# Search over biaxial strain in the (010) plane for a target density of B5P3N2 (Imm2)

The density of B5P3N2 (Imm2) was to be brought to 2.967 g/cm³, within 0.008 g/cm³, by choice of the biaxial strain in the (010) plane. The runs used GFN1-xTB in tblite. The set of settings was fixed in advance at 0, +1, +2 and +3 %, so runs could be made at these values only.

At 0 %, the first run gave 3.116 g/cm³. The next setting, +2 %, was chosen on the side indicated by the fact that stretching a crystal usually lowers its density, as the value so far was too high. It gave 3.014 g/cm³. The last two runs, joined by a straight line, met the target near +2.9 %. The next run used +3 %, as near as was available, and gave 2.963 g/cm³. This was close enough to 2.967 g/cm³, and the search was closed after three runs.